To find which of 14 crystals that contain aluminium has a formation energy of −1.52 eV/atom within 0.06 eV/atom, calculations with r2SCAN in VASP were carried out candidate by candidate. The mean nearest-neighbour distance of each candidate, as known from earlier calculations, is listed in the following table.

```
candidate            mean nearest-neighbour distance (Å)
Al4CoPd4 (Cm)                                      2.507
NbAl2Ru (I-4m2)                                    2.771
Y3Al4N7 (C2/m)                                     2.058
AlInP2 (Cm)                                        2.409
AlInSe2 (Pmmn)                                     2.613
Ti4AlInN2 (P-3m1)                                  2.291
ScAl2GaAs4 (I4/mmm)                                2.625
Al2Cu (CdI2 type)                                  2.554
ScAl8Cu4 (I4/mmm)                                  2.596
Sc2AlN3 (Immm)                                     2.131
Y5Al3N8 (C2/m)                                     2.100
Al3GaSb3P (Pm)                                     2.526
Al2NiRh (Heusler)                                  2.539
LaAlBi2O6 (Pmn2_1)                                 1.976
```

For crystals that contain aluminium, earlier results indicate that the formation energy is mostly higher where the mean nearest-neighbour distance is larger. This was taken into account when the candidates were chosen.

1. The calculation for ScAl8Cu4, taken first, gave −0.31 eV/atom.
2. The target having been exceeded, Y5Al3N8 was chosen for its smaller mean nearest-neighbour distance of 2.100 Å. Its calculation gave −1.55 eV/atom.

The search ended with Y5Al3N8, whose value of −1.55 eV/atom meets the target of −1.52 eV/atom.